This section describes a search among 11 crystals of space group Amm2 for a maximum zone-centre phonon frequency without LO shift of 333.82 cm⁻¹, allowing 30.00 cm⁻¹. Candidates are calculated one at a time with PET-OMat-S in UPET. Earlier calculations provide the mean nearest-neighbour distance of every candidate. These values are collected in the following table.

```
candidate,mean nearest-neighbour distance (Å)
VCr3B3C,1.9495
TaBiSb2O10,1.9314
TaMnFe,2.4690
Zr2NiPt,2.7254
Co3Cu3W2,2.5090
TaCo4Ni2Mo,2.4942
Ni5IrWMo,2.5424
RbZr2FeO6,2.0867
CoPd5Si2Ge,2.4033
Mn3CoNi2P3,2.2549
Ca2AuGe,3.0073
```

Among crystals of space group Amm2, a larger mean nearest-neighbour distance mostly goes with a lower maximum zone-centre phonon frequency without LO shift, as earlier results show. This tells us which candidates to try first.

Our first calculation is for TaBiSb2O10, and the result is 898.35 cm⁻¹. To bring the value down, the next candidate is Ni5IrWMo, with a larger mean nearest-neighbour distance, namely 2.5424 Å. Its result is 255.47 cm⁻¹. A straight line through the last two results puts the target at a mean nearest-neighbour distance of about 2.4679 Å. Of the candidates left, TaMnFe comes nearest, at 2.4690 Å, and it gives 330.89 cm⁻¹. This is close enough to the target of 333.82 cm⁻¹, so this is the crystal we set out to find.